Among 14 crystals of three elements, we look for one whose refractive index comes to 3.749, with a tolerance of 0.060. We compute the refractive index candidate by candidate, using PBE+D3(BJ) in the unnamed plane-wave code. From earlier calculations, I already know the minimum direct gap of every candidate:

```
candidate  structure  minimum direct gap (eV)
WMo3S8         P-6m2                      1.6
Al2SeS         P-3m1                      2.4
AlCuSe2         R-3m                      1.7
AlCuS2          R-3m                      2.0
WMo3Se8        P-6m2                      1.4
Sc2H3Br3         R32                      2.1
Sn2SeS3        P-3m1                      1.2
WSeS          P6_3mc                      1.7
AsH4F         Cmc2_1                      4.9
LiAsBr4         C2/m                      2.2
ZrHf2S6        P-3m1                      1.4
WMoSe4         P-6m2                      1.3
AlCuO2          R-3m                      2.6
Au2BrCl       I4_1md                      1.6
```

Earlier results show a trend for crystals of three elements. When their minimum direct gap is larger, their refractive index is mostly lower, so I let this guide the choice.

The search opens with WMo3S8, which gives 3.533. Because the result is too low, we move to a smaller minimum direct gap and choose WMoSe4 (1.3 eV). Its result is 3.700. This matches 3.749 within the tolerance, so the search ends here after two runs.